Which of 10 crystals that contain gallium comes to a formation energy of -2.7779 eV/atom, within 0.1000 eV/atom? Calculations with MACE-MPA-0 in MACE, made one candidate at a time, answer this. Earlier calculations provide the following values of the volume per atom for the candidates.

<table>
<tr><th>candidate</th><th>structure</th><th>volume per atom (Å³)</th></tr>
<tr><td>GaBiTe3</td><td>C2/m</td><td>31.9</td></tr>
<tr><td>Al2GaIn2As5</td><td>Cm</td><td>25.8</td></tr>
<tr><td>Al3Ga2InN6</td><td>P31m</td><td>11.8</td></tr>
<tr><td>TaGaN2</td><td>P3m1</td><td>12.5</td></tr>
<tr><td>Sc4GaIn2N7</td><td>I4mm</td><td>11.7</td></tr>
<tr><td>Zr4GaIn</td><td>P-6m2</td><td>21.2</td></tr>
<tr><td>SrLuGaO4</td><td>I4mm</td><td>12.6</td></tr>
<tr><td>YGaO3</td><td>I4/mcm</td><td>11.3</td></tr>
<tr><td>AlGa4InN6</td><td>P3m1</td><td>12.2</td></tr>
<tr><td>Al2Ga3As4N</td><td>R3m</td><td>21.3</td></tr>
</table>

Earlier results for crystals that contain gallium show that those with a larger volume per atom mostly have a higher formation energy, and I used this to guide the choice.

A first calculation for Al2Ga3As4N gave -0.2601 eV/atom.

With the result too high, a smaller volume per atom was called for, and YGaO3 (11.3 Å³) came next, giving -2.7385 eV/atom.

That places the crystal within the tolerance, and the search among the candidates ended there.